# Tuning the minimum direct gap of Li3PO4 (Pnma) through the biaxial strain in the (001) plane

Here the task is to find which biaxial strain in the (001) plane gives Li3PO4 (Pnma) a minimum direct gap of 6.01 eV, within 0.01 eV, and PBEsol calculations in VASP do the work. Now, runs can be done at -3, -2, -1 and 0 %, but not at any other setting.

First we try 0 %. That gives 5.84 eV. An extreme setting was tried first, and its value is too low. The search therefore moves to the remaining side, starting with −1 %, which yields 5.91 eV. The linear estimate from the last two runs is about −2.4 %. We take −2 %, as close as we can get, which gives 5.97 eV. A straight line through the last two runs reaches the target at about −2.7 %. The nearest setting we can use is −3 %, and it gives 6.03 eV. No available setting reaches the target. Between −3 % and −2 %, which are neighbours, the results straddle 6.01 eV without either landing within the tolerance. The closer result belongs to −3 %, at 6.03 eV, and if we draw a straight line between the two points, the target falls at about −2.7 %.

The following table lists each of these runs, from the first one to the last.

```
strain (%)	minimum direct gap (eV)
0	5.84
-1	5.91
-2	5.97
-3	6.03
```